Calculations with PET-MAD-S 1.6 in UPET 0.3.1 were made, one candidate at a time, to find which of 9 films with (10-10) faces reached a surface energy of 0.63 J/m², within 0.08 J/m².

The table below lists the mean nearest-neighbour distance of the candidates, as obtained in earlier calculations.

```
candidate           crystal structure    film  mean nearest-neighbour distance (Å)
VMoN2(10-10)                    P-3m1   9.6 Å                               2.0356
ZrN(10-10)                  NiAs type  11.1 Å                               2.2431
CuPt(10-10)                      R-3m   6.3 Å                               2.5464
Al3CoNi2(10-10)                 P-3m1  10.5 Å                               2.4007
Ti2CN(10-10)                     R-3m   5.2 Å                               1.9436
SrCaMg4(10-10)                 P6_3mc  16.5 Å                               3.3020
PbSnS2(10-10)                    R-3m   8.3 Å                               2.6578
AlGa3In2As6(10-10)               P31m  12.3 Å                               2.4706
HgS(10-10)                   wurtzite  11.0 Å                               2.4983
```

In selecting candidates, I relied on the trend found earlier for films with (10-10) faces: those with a larger mean nearest-neighbour distance mostly showed a lower surface energy.

The search began with CuPt(10-10), which gave 2.11 J/m². To bring the value down, the search moved to a larger mean nearest-neighbour distance: SrCaMg4(10-10), with 3.3020 Å, gave 0.63 J/m². This crystal therefore matched the target of 0.63 J/m², and the search was complete after two runs.